Finding the biaxial strain in the (0001) plane that gives EuPbS2 (R-3m) a target density

At which biaxial strain in the (0001) plane does the density of EuPbS2 (R-3m) come to 6.68 g/cm³, within 0.02 g/cm³? Calculations with PBE in VASP 6.6.1 answer the question. The data set contains runs at -4.5, -3, -1.5 and 0 % only.

Starting at 0 %, the calculation gives 6.64 g/cm³.

So far the result is too low. Because stretching a crystal usually lowers its density, the next run uses -1.5 % and obtains 6.74 g/cm³. No setting meets the target. The results at -1.5 % and 0 %, two neighbouring settings, bracket 6.68 g/cm³, but neither lies within the tolerance. The closest is 0 %, with 6.64 g/cm³, and a straight line between the two results reaches the target at about -0.6 %.